## Exercise: setting the mean nearest-neighbour distance of ScTaGe2Pb2 (C2) by changing the biaxial strain in the (100) plane

At which biaxial strain in the (100) plane does the mean nearest-neighbour distance of ScTaGe2Pb2 (C2) reach 2.879 Å, within 0.002 Å? We answer this with PBE calculations in GPAW 26.7.0. The settings you can choose from are 0, +1.5, +3 and +4.5 %, and nothing in between can be run.

Starting at 0 %, we obtain 2.853 Å.

At this point the result is too low, and stretching a crystal usually moves its atoms apart. The search therefore continues with +3 %, which yields 2.879 Å.

That is close enough to the target of 2.879 Å, and we stop after two runs.